For Ga5In3As8 (Amm2), we search for the share of Ga replaced by Al that brings the band gap to 0.52 eV, accepting any result within 0.05 eV. All runs use LDA in Quantum ESPRESSO 7.5. Runs are available at 0, 20, 60, 80 and 100 % and at no other settings.

At 20 %, the starting point, the calculation yields 0.15 eV. The result is lower than wanted. Which way to move is not yet known from one run, so the next calculation is at 60 %. It gives 0.54 eV. With this result inside the tolerance, we stop after two runs.